## Searching crystals of four elements for a given volume per atom

This page records a search among 14 crystals of four elements for a volume per atom of 29.8 Å³ (tolerance 0.5 Å³). Each candidate was calculated individually with PBEsol as implemented in VASP 6.6.1. The mean atomic mass is available for all candidates and is tabulated here.

| candidate | structure | mean atomic mass (u) |
|---|---|---|
| Cu2SiGeO6 | R3 | 32.4 |
| MnCu2SnS4 | I-42m | 53.6 |
| SrCaSn2O6 | Fm-3m | 46.1 |
| Hf3Fe3Ge2Pb | P-62m | 117.3 |
| AlIn2BN4 | P3m1 | 40.4 |
| Al6Co3PtRu2 | P4/mmm | 61.3 |
| Zr2Ta3Si2C3 | R3m | 81.8 |
| Cu2HgSnO4 | I-42m | 63.8 |
| YScIn2N4 | P2/m | 52.4 |
| EuAl9CoPd | P-6m2 | 46.7 |
| Ti3Ga2Pt3B | Amm2 | 97.7 |
| HfTiPb2O6 | P4/m | 73.7 |
| Tl2Bi2TeSe3 | Cm | 148.9 |
| AlGaInAs3 | Pm | 72.7 |

Earlier results for crystals of four elements show that those with a higher mean atomic mass mostly have a larger volume per atom. This tendency guides the choice of the next candidate. Starting with Zr2Ta3Si2C3, the result is 14.0 Å³. The next candidate is Tl2Bi2TeSe3, selected for its higher mean atomic mass of 148.9 u, since the previous value was too low. Its result is 30.0 Å³. This crystal meets the target within the tolerance and is the one sought.